Search among crystals of three elements for a target maximum zone-centre phonon frequency without LO shift

The aim is to find, among 16 crystals of three elements, one with a maximum zone-centre phonon frequency without LO shift of 154.0 cm⁻¹, within 30.0 cm⁻¹. Candidates are calculated one after the other with PBEsol in VASP 6.6.1. The table lists the volume per atom of every candidate, taken from earlier calculations.

```
candidate	structure	volume per atom (Å³)
CaIn2P2	P6_3/mmc	24.208
Al2CuRu	Cmme	13.133
LuScO3	I4/mcm	12.804
Sr2ZnN2	I4/mmm	18.613
CoPdO2	R-3m	10.073
Hg2TeS	P6_3mc	29.951
Ni2AgSn	Heusler	14.098
TiVGe2	Pmm2	14.824
NaLiH2	P4/mmm	11.095
ScAgS2	P3m1	20.076
TlAgI2	P4/mmm	30.188
NbWC	P4/nmm	12.878
Mg3CdF8	Cmmm	11.972
Ca2HgSb	Heusler	26.933
Al3GaO6	R3	8.845
AlCuAg	P3m1	14.547
```

The choice of the next candidate follows a trend from earlier results for crystals of three elements: where the volume per atom is larger, the maximum zone-centre phonon frequency without LO shift is mostly lower. First, Ni2AgSn is calculated. Result: 209.8 cm⁻¹. The value is too high. The candidate TiVGe2 has a larger volume per atom, 14.824 Å³, and its result is 346.9 cm⁻¹. The result for TiVGe2 runs against the expected trend. The volume per atom does not fully determine the outcome. Further candidates follow. Since the value is above the target, the search moves to a larger volume per atom. ScAgS2, at 20.076 Å³, yields 355.1 cm⁻¹. With ScAgS2, the value moved away from the target instead of toward it. The volume per atom is only a rough guide. The search proceeds. Since the value is above the target, the search moves to a larger volume per atom. Ca2HgSb, at 26.933 Å³, yields 165.2 cm⁻¹. The crystal meets the criterion, so no further candidate is needed. Total: four runs.